# Biaxial strain in the (010) plane at which NbRuO4 (Cmmm) attains the wanted in-plane stress

The biaxial strain in the (010) plane at which the in-plane stress of NbRuO4 (Cmmm) reaches 10.4 GPa within 2.0 GPa is sought. It is determined by PBEsol calculations with VASP. Runs are restricted to -3, -1.5, +1.5 and +3 %, and no other settings can be used.

The first run, at -1.5 %, gives -10.6 GPa. It is known that more stretching needs more tensile stress. With the current value too low, +1.5 % was therefore chosen next, and 9.1 GPa was obtained. Since the target is reached within the tolerance, the search is complete.